## CeO2 (fluorite): setting the minimum direct gap by biaxial strain in the (111) plane

The task is to find the biaxial strain in the (111) plane at which the minimum direct gap of CeO2 (fluorite) reaches 2.037 eV, within 0.005 eV. We answer this with PBEsol calculations in VASP. The settings we are able to run are -2, -1, 0, +1 and +2 %, and no others.

The first run, at 0 %, gives 2.052 eV. We are above the target and do not yet know which way to go, so we also run at +1 %. That gives 2.026 eV. No available setting hits the target. The settings 0 % and +1 % are neighbours, and 2.037 eV falls between their results without either coming close enough. The best we have is +1 %, which gives 2.026 eV. Interpolating linearly between them, the target would be reached at about +0.6 %.